### Choosing the strain along [0001] under uniaxial stress at which ZnCdSn2O6 (R3) attains a required density

This section looks for the strain along [0001] under uniaxial stress at which the density of ZnCdSn2O6 (R3) comes to 6.614 g/cm³ (to within 0.008 g/cm³). The calculations use PBE in VASP 6.6.1. A run may be requested at 0, +1.2, +2.4 and +3.6 %, but not at any other setting.

The search starts at 0 %. The result there is 6.665 g/cm³. As things stand the result is too high. We know that stretching a crystal usually lowers its density, and this points towards +2.4 %. That setting gives 6.566 g/cm³. The last two points, joined by a straight line, reach the target at about +1.2 %. The closest available setting, +1.2 %, gives 6.616 g/cm³. The value lies inside the tolerance, so the search finishes with three runs.